We search among 9 crystals that contain aluminium for one whose effective electron mass equals 0.44 mₑ to within 0.02 mₑ. Each candidate is calculated in turn, using rev-vdW-DF2 in VASP 6.6.1. Before these calculations, the crystal structures had been relaxed with a different method, namely PBEsol.

The band gap of every candidate is already known from earlier calculations, as the following table shows.

| candidate | structure | band gap (eV) |
|---|---|---|
| Al2GaN3 | I4/mmm | 2.55 |
| Al2Ga2Se3S3 | Cm | 0.82 |
| Sc2AlIn3N6 | Cm | 1.27 |
| Ga3AlAs4 | I-42m | 0.66 |
| La2ScAlO6 | P4/mmm | 2.96 |
| ScAlInN3 | P3m1 | 1.69 |
| AlInO3 | R3c | 2.51 |
| Al2Ga2Se5S | Cm | 0.73 |
| AlGaSeS2 | Cm | 1.09 |

The choice of candidates is guided by what earlier results show for crystals that contain aluminium, namely that those with a larger band gap mostly have a larger effective electron mass.

For the first candidate, AlGaSeS2, the effective electron mass is found to be 0.60 mₑ. Being above the target, the result points toward a smaller band gap, so we calculate Ga3AlAs4 (0.66 eV) and find 0.04 mₑ. A straight line through the last two results puts the target at a band gap of about 0.97 eV. Of the candidates left, Al2Ga2Se3S3 comes nearest, at 0.82 eV, and it gives 0.18 mₑ. At this point the search comes to an end without finding the crystal it was after. Both the guiding rule and the earlier results indicate a band gap between 0.82 eV and 1.09 eV, but among the candidates not yet tried there is none whose band gap lies between these bounds. The closest of the computed values was that of AlGaSeS2, namely 0.60 mₑ.